The aim is to find which of 12 crystals of space group P-6m2 has a maximum zone-centre phonon frequency without LO shift of 669 cm⁻¹, within 20 cm⁻¹. The maximum zone-centre phonon frequency without LO shift is calculated with PBE in CP2K 2026.2, one candidate at a time.

For each candidate, the mean nearest-neighbour distance has been computed before. The following table lists these values.

| candidate | mean nearest-neighbour distance (Å) |
|---|---|
| HfTiN2 | 2.188 |
| Pd2TeSe | 2.758 |
| CaZnO2 | 2.193 |
| ZrMoN2 | 2.213 |
| Ga2InCuO4 | 2.010 |
| BaCaZn2Ge2 | 2.812 |
| Ca2SeS | 2.856 |
| YNbSN2 | 2.212 |
| Ta2AsP | 2.561 |
| W2MoN3 | 2.164 |
| SrScGeH | 2.488 |
| BaSrZr2Se6 | 2.882 |

The search is guided by a trend seen in earlier results for crystals of space group P-6m2, where a larger mean nearest-neighbour distance mostly comes with a lower maximum zone-centre phonon frequency without LO shift. The first calculation, for CaZnO2, yields a maximum zone-centre phonon frequency without LO shift of 497 cm⁻¹. The result lies below the target, so the next choice is W2MoN3, with a smaller mean nearest-neighbour distance of 2.164 Å. This gives 489 cm⁻¹. The calculation for W2MoN3 did not follow the rule of thumb, as its result lies further from the target. The mean nearest-neighbour distance is thus only a rough guide, and the search proceeds. As the result falls short of the target, we turn to a crystal with a smaller mean nearest-neighbour distance, namely Ga2InCuO4 (2.010 Å), which yields 674 cm⁻¹. This crystal meets the requirement, and the search is complete after three runs.